# Finding a given volume per atom among crystals of space group R3c that contain oxygen

To find which of 10 crystals of space group R3c that contain oxygen comes within 0.10 Å³ of a volume per atom of 9.24 Å³, I ran PET-OMat-S+D3(BJ) in UPET 0.3.1 for one candidate at a time. The table gives the known mean atomic mass of each candidate.

| candidate | mean atomic mass (u) |
|---|---|
| GaInO3 | 46.51 |
| NaNbO3 | 32.78 |
| AgNbO3 | 49.75 |
| LiNbO3 | 29.57 |
| BiFeO3 | 62.56 |
| AlGaO3 | 28.94 |
| ScGaO3 | 32.54 |
| ZnGeO3 | 37.20 |
| TiVO3 | 29.36 |
| LiTaO3 | 47.18 |

Earlier results for crystals of space group R3c that contain oxygen point to a rule that holds for most of them: a higher mean atomic mass goes with a larger volume per atom. The candidates were picked on that basis.

ScGaO3 comes first. The calculation gives 10.80 Å³. Too high. I moved to a lower mean atomic mass with AlGaO3 (28.94 u), which gives 9.22 Å³. This is the crystal in question. The search is finished after two runs.